# Finding the biaxial strain in the (001) plane that gives Ge2CO2 (I-4m2) the volume per atom we want

You wanted to know at which biaxial strain in the (001) plane Ge2CO2 (I-4m2) has a volume per atom of 11.976 Å³, to within 0.010 Å³. I ran PBE+D3(BJ) in ABINIT 10.8.3 at several settings to find out. Runs are possible at -3, -2, -1 and 0 % and at no setting in between.

At 0 %, the first result was 12.185 Å³.

With the current value too high, and given that stretching a crystal usually gives it more volume, the sensible next step was -2 %. It produced 12.057 Å³.

Going by a straight line through the last two points, about -3.3 % should hit the target. The nearest setting, -3 %, gave 11.979 Å³.

With that, the target of 11.976 Å³ is met within the tolerance, and the search is done.